Matching a target formation energy within a set of crystals of space group P-42m that contain selenium

Goal: a formation energy of -0.1459 eV/atom, within 0.0090 eV/atom. Candidates: 8 crystals of space group P-42m that contain selenium. Method: PBEsol in Quantum ESPRESSO 7.5, one candidate per run.

Each candidate's volume per atom has been calculated before. The values are listed below.

| candidate | volume per atom (Å³) |
|---|---|
| LiTaCu2Se4 | 23.931 |
| Zn4TeSe2S | 22.843 |
| TaCu2AgSe4 | 23.828 |
| Ga5CuSe8 | 23.145 |
| TaCuAg2Se4 | 25.968 |
| Tl5CuSe8 | 28.288 |
| NaLiTiCu2Se4 | 22.886 |
| In5CuSe8 | 27.096 |

Earlier results for crystals of space group P-42m that contain selenium show that a larger volume per atom mostly goes with a higher formation energy. This guides the choice.

The first candidate is Ga5CuSe8. Its formation energy comes out at -0.5300 eV/atom. Since the result is too low, we choose a crystal with a larger volume per atom. This is In5CuSe8, at 27.096 Å³. Its result is -0.4675 eV/atom. This is too low. So the next crystal should have a larger volume per atom. We take Tl5CuSe8, with volume per atom 28.288 Å³. It gives -0.1468 eV/atom. So the search ends with this crystal, close enough to -0.1459 eV/atom.